To find the share of As replaced by P at which K2NaAlAs2 (Ibam) has a transverse speed of sound of 2.379 km/s (within 0.030 km/s), I ran a series of PET-OMat-S calculations in UPET. The available settings are limited to 0, 25, 50, 75 and 100 %, so the answer has to be taken from among these.

At 0 %, the calculation gives 2.283 km/s. With the first run at the end of the available range giving a value that is too low, all remaining settings lie on one side of it. Of these, 50 % is tried next and gives 2.510 km/s.

A straight line through the last two runs reaches the target at about 21 %. The nearest available setting is 25 %, which gave 2.395 km/s. The target is met at 25 %, where the calculation gives 2.395 km/s. In total, three runs were made.

The table that follows lists each of the runs described above, in the order in which they were carried out.

| share replaced (%) | transverse speed of sound (km/s) |
|---|---|
| 0 | 2.283 |
| 50 | 2.510 |
| 25 | 2.395 |